# Searching crystals of three elements for a chosen minimum direct gap

Which of 15 crystals of three elements has a minimum direct gap of 1.065 eV, within 0.200 eV? The minimum direct gap is calculated with HSE06 in the unnamed code, one candidate at a time.

Each candidate's volume per atom is already known from past calculations. The table gathers them in one place.

| candidate | structure | volume per atom (Å³) |
|---|---|---|
| Ba4CaO5 | I4/m | 19.67 |
| ScAgS2 | P3m1 | 21.01 |
| BaSnO3 | cubic perovskite | 14.00 |
| GeSn4Te5 | I4 | 31.40 |
| MgSiAs2 | I-42d | 23.42 |
| Pb7Se2S5 | C2/m | 27.36 |
| MgWN2 | P6_3/mmc | 9.58 |
| CdGeN2 | Pna2_1 | 13.06 |
| Ti2N2O | I4/mmm | 13.92 |
| HfCdO3 | R-3 | 13.19 |
| InAgS2 | R-3m | 20.06 |
| Al2In3Sb5 | R3m | 32.71 |
| InAgO2 | R-3m | 14.81 |
| Sr3CaO4 | Pm-3m | 16.36 |
| MgMoO4 | I4_1/a | 10.98 |

In earlier results for crystals of three elements, those with a larger volume per atom mostly had a smaller minimum direct gap. This rule shapes which candidate comes next.

The first candidate is Ba4CaO5. Its minimum direct gap comes out at 3.521 eV. The result is too high. The next pick is Al2In3Sb5, with a larger volume per atom of 32.71 Å³. It returns 0.868 eV. It lies within the tolerance, so this is the crystal that was sought. The search took two runs.